The volume per atom of Co3NiSi8 (Cmmm) should come to 12.70 Å³, within 0.01 Å³. Calculations in UPET 0.3.1 with PET-MAD-S 1.6 show at which biaxial strain in the (001) plane this happens. Runs are possible only at -0.5, 0, +0.5 and +1 %.

The first try uses -0.5 % and yields 12.47 Å³. The current result is too low. It is known that stretching a crystal usually gives it more volume. This points to 0 %, which gives 12.55 Å³.

The linear estimate from the last two runs is about +0.94 %. We run at +1 %, the closest available setting, and get 12.70 Å³. That is within the tolerance. The search ends after three runs.